Goal: find the strain along [0001] under uniaxial stress that brings the maximum zone-centre phonon frequency without LO shift of GaCuO2 (R-3m) to 681.53 cm⁻¹, give or take 2.00 cm⁻¹. Method: PBEsol, code: the unnamed code. Calculations can be done at -0.8, 0, +0.8 and +1.6 %, and at no other setting.

A first calculation at 0 % yields 705.30 cm⁻¹.

That is too high, and a single run does not tell us which way to go, so we make a second run at +0.8 %. It gives 693.44 cm⁻¹.

A linear estimate from the last two runs points to about +1.60 %. We run at the closest available setting, +1.6 %, and get 681.51 cm⁻¹.

This is within the tolerance, and the search is complete after three runs.